Search among crystals with the rock-salt structure for a specified Young's modulus

Using the unnamed code with PBEsol, the Young's modulus is calculated for candidates from 13 crystals with the rock-salt structure, one at a time, until one reaches 178.43 GPa within 8.00 GPa. The candidates and their volume per atom, as obtained in earlier calculations, are tabulated below.

| candidate | volume per atom (Å³) |
|---|---|
| YSe | 23.034 |
| ThN | 16.822 |
| ScAs | 19.799 |
| CrN | 8.303 |
| PbTe | 33.411 |
| SiSn | 21.690 |
| YAs | 23.747 |
| ZnO | 9.697 |
| GaSb | 23.125 |
| LaN | 18.109 |
| AlN | 8.274 |
| LaSb | 33.583 |
| GdSb | 29.389 |

Earlier results for crystals with the rock-salt structure show that those with a larger volume per atom mostly have a lower Young's modulus, and this guides the choice of candidates.

GaSb is taken first, and its Young's modulus is 56.86 GPa. The result lies below the target. The next choice, ThN, has a smaller volume per atom of 16.822 Å³ and gives 234.95 GPa. Drawing a straight line through the two latest results gives a volume per atom of about 18.822 Å³. LaN, with 18.109 Å³, is the nearest of those remaining and gives 174.53 GPa. This is the crystal that was sought, and the search ends here.